Calculations with PBEsol, run in VASP 6.6.1, are used here to find the strain along [111] under uniaxial stress that brings the volume per atom of Na3SbS4 (I-43m) to 22.34 Å³ within 0.01 Å³. Runs are possible at -2, -1, 0, +1 and +2 %, and at no other settings.

Starting at 0 %, the calculation gives 22.38 Å³. It is well established that stretching a crystal usually gives it more volume. Given that the current value is too high, −2 % is the natural next choice, and it yields 22.34 Å³. That meets the target within the tolerance, so no further runs are needed.